## Search for an elastic constant C11 target among crystals that contain yttrium

The task is to find, among 11 crystals that contain yttrium, one with an elastic constant C11 within 10.00 GPa of 366.73 GPa. Each candidate requires a separate r2SCAN calculation in the unnamed plane-wave code. The table lists the mean nearest-neighbour distance of each candidate as obtained in earlier calculations.

| candidate | structure | mean nearest-neighbour distance (Å) |
|---|---|---|
| YScN2 | P4/mmm | 2.3549 |
| YTiGa | P4/nmm | 2.8447 |
| Y2AlGaO6 | R3 | 1.9657 |
| Y3ZnTlP4 | P-43m | 2.6309 |
| YGaO3 | P6_3cm | 1.9874 |
| Y3CdN | Pm-3m | 2.6113 |
| Y3AlO6 | R3 | 2.0339 |
| Y2InN3 | P-3m1 | 2.3978 |
| YAg2B2C | I4/mmm | 1.9595 |
| YSb | rock salt | 3.1037 |
| YSc2InAs4 | I4/mmm | 2.8094 |

Among crystals that contain yttrium, a larger mean nearest-neighbour distance has in earlier results mostly gone with a lower elastic constant C11. The choice of candidates follows this rule.

The first candidate is YSc2InAs4, with an elastic constant C11 of 172.91 GPa. The result falls short of the target. The next candidate has a smaller mean nearest-neighbour distance: Y3AlO6 (2.0339 Å), giving 302.97 GPa. Too low. Next: Y2AlGaO6, with a smaller mean nearest-neighbour distance (1.9657 Å). Result: 360.15 GPa. This crystal is the one sought, and the search ends after three runs.